Tuning the shortest interatomic distance of SnO2 (rutile) by biaxial strain in the plane normal to [001]

I look for the biaxial strain in the plane normal to [001] that gives SnO2 (rutile) a shortest interatomic distance of 2.00 Å, within 0.01 Å. Method: r2SCAN, run in the unnamed code. Runs are possible at -2.95, -2.02, 0 and +1.36 % only.

The first run, at 0 %, gives 2.06 Å. The value so far is too high. Since stretching a crystal usually moves its atoms apart, I moved to -2.95 %, which gave 2.00 Å. This result is within the tolerance, so no further runs are needed.